We searched for the share of S replaced by Se that brings the density of states near the Fermi level of ZnS (rock salt) to 0.308 states/eV per atom within 0.004 states/eV per atom, using PBEsol in VASP 6.6.1. Runs are available only at 0, 16.7, 50, 83.3 and 100 %.

First result: 0.282 states/eV per atom, at 16.7 %. This falls short of the target, but a single run cannot show the direction. At 0 %, the second run yields 0.273 states/eV per atom. A straight line through the last two runs reaches the target near 65 %. The nearest available setting, 50 %, gives 0.309 states/eV per atom. This lies close enough to the target of 0.308 states/eV per atom, and the search is complete after three runs.